# Target maximum atomic spin moment in crystals of two elements

The target is a maximum atomic spin moment of 2.6 μB, within 0.1 μB. The candidates are 12 crystals of two elements. They are calculated one after the other with PBE in ABINIT 10.8.3. We start from earlier calculations of the density of states near the Fermi level. The table gives it for every candidate.

```
candidate	DOS within 0.2 eV of the Fermi level (states/eV per atom)
Co2Pd (CdI2 type)	0.894
NiO (rock salt)	0.604
CoCu (NiAs type)	0.987
CoCu3 (Fm-3m)	1.472
CoAg (R-3m)	1.050
CoCu (R-3m)	0.956
LuRu5 (P6/mmm)	1.786
Fe2Ni (I4/mmm)	0.786
FeO (rock salt)	0.680
CrSb (NiAs type)	0.523
TiAu (Pmma)	0.841
CrPb (NiAs type)	0.754
```

Earlier work on crystals of two elements links density of states near the Fermi level to maximum atomic spin moment. A higher density of states near the Fermi level mostly comes with a smaller maximum atomic spin moment. The choice of candidates follows this.

We start with CoCu (R-3m), which gives 1.6 μB.

This is too low. The next candidate should have a lower density of states near the Fermi level. NiO, at 0.604 states/eV per atom, gives 1.4 μB.

NiO does not follow the rule of thumb. Its result lies further from the target. The density of states near the Fermi level is clearly not the only factor, and the search goes on. Since the result is too low, the next choice is CrSb, with a lower density of states near the Fermi level of 0.523 states/eV per atom. The calculation gives 2.7 μB.

The result matches the target within the tolerance. The search ends with this crystal after three runs.